My goal was a mean nearest-neighbour distance of 1.861 Å for GeSnO4 (Cmmm), within 0.002 Å, by adjusting the thickness of a film with (100) faces. I did the calculations in LAMMPS at the rigid-ion Morse level. Runs are possible only at 6.5, 9.8, 13.1 and 16.3 Å.

I started at 13.1 Å and got 1.888 Å. The value was above the target. Since a single run doesn't show the direction, I made a second one at 6.5 Å, which gave 1.862 Å. This meets the target of 1.861 Å within the tolerance, and I ended the search after two runs.